## Search among crystals that contain hafnium by mean nearest-neighbour distance

Which of 11 crystals that contain hafnium has a mean nearest-neighbour distance of 3.165 Å, within 0.030 Å, is determined by calculating the mean nearest-neighbour distance for one candidate at a time with PBE in VASP.

The table below lists the known mean atomic mass of each candidate.

\begin{tabular}{lr}
\hline
candidate & mean atomic mass (u) \\
\hline
Sr2ZrHfO6 (Fm-3m) & 54.1 \\
BaHfSb2S2 (P4mm) & 103.9 \\
Hf2Ru5N7 (C2/m) & 68.6 \\
MgHfO3 (C2/m) & 50.2 \\
SrCaHfRuO6 (F-43m) & 50.3 \\
ZrHfCd2O6 (P4/mmm) & 59.1 \\
Hf3SnO8 (I-42m) & 65.2 \\
HfCoNi2Si4 (Pm) & 58.4 \\
HfSi2GeO8 (Pmmm) & 36.3 \\
Hf5PCN3 (Cm) & 97.7 \\
ZrHf (WC type) & 134.9 \\
\hline
\end{tabular}

Earlier results for crystals that contain hafnium show that those with a higher mean atomic mass mostly have a larger mean nearest-neighbour distance. For crystals that contain hafnium, this is used to guide the choice.

The search starts with Hf5PCN3, which gives 2.255 Å.

With the result too low, ZrHf is calculated next, as its mean atomic mass of 134.9 u is higher. The value obtained is 3.163 Å.

The crystal sought is thereby found, and no further candidates are examined.